We seek the shear strain between [110] and [001] at which Ni7Au (Fm-3m) has a mean nearest-neighbour distance of 2.5163 Å, to within 0.0020 Å. The mean nearest-neighbour distance is calculated with EAM using LAMMPS. Consider only 0, +1.5, +3 and +4.5 %, since runs at any other setting are not possible here.

The first run, at +1.5 %, gives 2.5299 Å. Since the value is too high and one run does not fix the direction, a second point is taken at +4.5 %. It gives 2.5031 Å. A linear estimate based on the last two runs gives about +3.0 %. At +3 %, the nearest available setting, the result is 2.5165 Å. The value 2.5165 Å at +3 % satisfies the condition. The search ends after three runs.